# Searching crystals of four elements for a chosen formation energy

Using PBEsol in VASP 6.6.1, we search 10 crystals of four elements for one with a formation energy of -0.249 eV/atom, allowing a deviation of 0.060 eV/atom. Candidates are calculated one at a time.

From earlier calculations, the candidates have the following values of volume per atom.

```
candidate	structure	volume per atom (Å³)
TiNb4C2N3	R3m	10.5
TiNb2VS8	C2/m	17.9
CdCu2SnSe4	Ama2	24.1
AlFe2Co4Ge	P4/nmm	11.2
Hf2SiSnO8	P-1	11.1
Ti2Ru3MoSi3	Amm2	13.9
Ga4InAsP4	R3m	21.6
ScGaCu2O4	P-6m2	11.8
Al4AsPN2	P-42m	15.2
Hf2ZnCuSi4	P-4m2	15.0
```

We can narrow the search with a trend seen in earlier results for crystals of four elements: those with a larger volume per atom mostly also have a higher formation energy.

First, we calculate Al4AsPN2. The result is -0.680 eV/atom.

The value lies below the target. We therefore choose a crystal with a larger volume per atom, namely TiNb2VS8 (17.9 Å³), which gives -1.000 eV/atom.

The result for TiNb2VS8 went the wrong way, despite the rule of thumb. The volume per atom alone does not settle the question, so we keep searching. Since the result is below the target, we look for a larger volume per atom. Ga4InAsP4, at 21.6 Å³, gives -0.324 eV/atom.

The value falls short of the target, so we go to a larger volume per atom. For CdCu2SnSe4 (volume per atom 24.1 Å³), the result is -0.283 eV/atom.

This result meets the tolerance, so this crystal is the one we wanted.